## Tuning the volume per atom of BN (wurtzite) through the biaxial strain in the (0001) plane

Which biaxial strain in the (0001) plane gives BN (wurtzite) a volume per atom of 6.02 Å³? We accept any result within 0.02 Å³. To find out, we run r2SCAN calculations in the unnamed plane-wave code. Keep in mind that only a few settings are available. They are 0, +1, +2 and +3 %.

The first run is at +3 %. It gives 6.24 Å³. The current value is too high. Here the physics helps, since stretching a crystal usually gives it more volume. The next setting is therefore +2 %. It gives 6.12 Å³. A straight line through the two latest points crosses the target at roughly +1.2 %. So we go to +1 %, the nearest setting. This gives 6.01 Å³. We have hit the target within the tolerance. The search is over.